Target: a mean nearest-neighbour distance of 2.108 Å for CoNiB (Fmmm), within 0.002 Å, to be reached by adjusting the biaxial strain in the (100) plane. Runs use SevenNet-0 in SevenNet. Possible settings: -3.6, -2.4, -1.2 and 0 % only.

First run at 0 % gives 2.122 Å. Stretching a crystal usually moves its atoms apart. With the current value too high, that points to -1.2 %, which gives 2.109 Å. Close enough to 2.108 Å, and the search stops here.